Tuning the band gap of Hf2SiGeO8 (I-4) by biaxial strain in the (001) plane

The question is which biaxial strain in the (001) plane brings the band gap of Hf2SiGeO8 (I-4) to 6.651 eV, within 0.010 eV. Each run uses HSE06@PBE in GPAW 26.7.0. Structures were relaxed beforehand with PBEsol. Available settings for runs: -0.8, 0, +0.8 and +1.6 %, and none in between.

The search starts at 0 % and gets 6.567 eV. This is below the target. To find the direction, a second run follows at +1.6 %, giving 6.386 eV.

The last two runs, joined by a straight line, point to about -0.74 %. -0.8 % is the closest available and gives 6.649 eV. The result lies within tolerance, and the search is complete after three runs.